Among 12 crystals of space group Cm, one with a band gap of 1.465 eV within 0.060 eV is sought. Each candidate is calculated separately using PBE+D4 in VASP 6.6.1. The calculations used crystal structures relaxed with PBE. For all candidates the mean atomic mass is known in advance. The values are:

```
candidate    mean atomic mass (u)
Zn4CdO5                        45
MgZn3CdO5                      41
Zn6Al3GaO12                    33
Hg4B3SbO10                     62
Mg2Zn2CdO5                     37
AlGaIn2N4                      48
Mg3ZnCdO5                      33
Mg4CdO5                        29
Zn4B3SbO10                     32
Cd4B3SbO10                     42
Ca4B3SbO10                     26
GaInO3                         47
```

For crystals of space group Cm, earlier results indicate that the band gap is mostly smaller when the mean atomic mass is higher. This rule guided the next choice.

The search begins with Zn4B3SbO10, which gives 2.324 eV. The value is above the target, and Zn4CdO5, with a higher mean atomic mass of 45 u, is tried next. It gives 0.322 eV. From the last two results, a linear estimate gives roughly 38 u for the mean atomic mass. The candidate left that comes nearest is Mg2Zn2CdO5 (37 u). It gives 1.127 eV. Since the value is too low, the next candidate should have a lower mean atomic mass. Zn6Al3GaO12 (33 u) is chosen and gives 1.455 eV. This is the crystal being searched for, and the search ends after four runs.